Finding the biaxial strain in the (0001) plane that gives ZnIn2SiO6 (R-3) a target volume per atom

Target: a volume per atom of 10.528 Å³ for ZnIn2SiO6 (R-3), to within 0.020 Å³, by varying the biaxial strain in the (0001) plane. Calculations were done with PET-MAD-S 1.6 in UPET. Calculations can only be run at the following settings: 0, +1, +2 and +3 %.

We started at 0 %, which gives 10.382 Å³. Because stretching a crystal usually gives it more volume, a result that is too low calls for a move towards +2 %. That run gives 10.704 Å³. A straight line through the last two runs reaches the target at about +0.9 %. The nearest available setting is +1 %, which gives 10.540 Å³. That is within the tolerance of the target, so the search stops here.